The band gap of crystals that contain bromine compared with a target value

Which of 14 crystals that contain bromine has a band gap of 2.93 eV, within 0.20 eV? The band gap is calculated for one candidate at a time, with PBE0@PBE in GPAW. The geometries were taken from an earlier relaxation with PBEsol.

For all candidates, the mean atomic mass is known beforehand. The values are listed below.

| candidate | mean atomic mass (u) |
|---|---|
| Ca4BrClF6 (Pm) | 32 |
| KLiBr2 (P4/mmm) | 51 |
| NaBr (rock salt) | 51 |
| NaBrO3 (P2_13) | 30 |
| KBr (rock salt) | 60 |
| Ca3AsBr3 (Pm-3m) | 62 |
| TlPbI2Br (P4/mmm) | 149 |
| Cs2Cd2Br3Cl3 (R-3m) | 84 |
| Cs2Pb2Br5Cl (Fmm2) | 112 |
| CsKSI3Br3 (R3m) | 92 |
| CsRbMg2I3Br3 (P-6m2) | 89 |
| Cs2LiBiBr6 (Fm-3m) | 96 |
| LiBrF6 (R-3) | 25 |
| NaAgBr2 (R-3m) | 73 |

A trend known from earlier results for crystals that contain bromine was used: a higher mean atomic mass mostly goes with a smaller band gap.

1. The first candidate is LiBrF6, and its band gap comes out as 5.77 eV.
2. The last value lies above the target. Moving to a higher mean atomic mass, Cs2Cd2Br3Cl3 (84 u) is calculated, and 2.95 eV is obtained.

The target of 2.93 eV is matched within the tolerance by this crystal, and the search was closed after two runs.